A crystal with a chosen density among crystals of space group F-43m that contain gold

Among 8 crystals of space group F-43m that contain gold, one with a density of 7.46 g/cm³ is sought. The tolerance is 0.30 g/cm³. Candidates are calculated one after the other with PBE in VASP 6.6.1.

The table below gives the known mean atomic mass of each candidate.

\begin{tabular}{lr}
\hline
candidate & mean atomic mass (u) \\
\hline
AuSbAs4 & 103.07 \\
Au2ReO4 & 92.02 \\
AuW7 & 185.48 \\
HoAuCl4 & 83.95 \\
AuBiCl4 & 91.29 \\
TaAuSb4 & 144.16 \\
HfAu4Sb & 181.36 \\
Al2Au & 83.64 \\
\hline
\end{tabular}

Earlier results for crystals of space group F-43m that contain gold show a trend. Those with a higher mean atomic mass mostly have a higher density. This guides the choice. The rule applies only to crystals of space group F-43m that contain gold. A first calculation for Au2ReO4 gives 9.05 g/cm³. The result is too high. Next comes Al2Au, with a lower mean atomic mass of 83.64 u. Its value is 7.30 g/cm³. This is the crystal sought. The search is complete.